We want to find the share of Pd replaced by Pt that brings the lattice parameter c of CdPd5Se (P4/mmm) to 7.0881 Å, give or take 0.0020 Å, using r2SCAN in VASP. Runs can be done at 0, 5, 10 and 20 %, but not at any setting in between or beyond.

We start at 10 % and get 7.1115 Å.

That is too high, and one run does not show which way to go, so a second run is made at 20 %. It gives 7.1222 Å.

The step made things worse, so the next run is at 5 %, in the opposite direction, and gives 7.0962 Å.

Drawing a straight line through the last two points puts the target near 0.3 %, so we run at 0 %, the closest setting available, and get 7.0872 Å.

That meets the target of 7.0881 Å. The search is complete after four runs.

For reference, here are all the runs in the order they were carried out.

```
share replaced (%)   c (Å)
10                  7.1115
20                  7.1222
5                   7.0962
0                   7.0872
```